The goal is to find the biaxial strain in the (0001) plane that brings the phonon-limited electron mobility at 300 K in the strained plane of InN (wurtzite) to 5608.3 cm²/(V s), with a tolerance of 30.0 cm²/(V s). Each run is a PBEsol calculation in Quantum ESPRESSO 7.5. Mobilities combine HSE06 bands (VASP) with GGA electron–phonon couplings (Quantum ESPRESSO). You can only run the calculation at the following settings: 0, +1.2, +2.4 and +3.6 %.

The calculation at 0 % comes out at 5189.6 cm²/(V s). Our first run sat at the end of the range of settings, and its value came out too low. Only settings on one side remain, so we try +1.2 % next, which gives 5483.9 cm²/(V s). The result moved the right way without reaching the target. A run further on, at +2.4 %, gives 5626.2 cm²/(V s). This lies within the tolerance of the target, so no further runs are needed.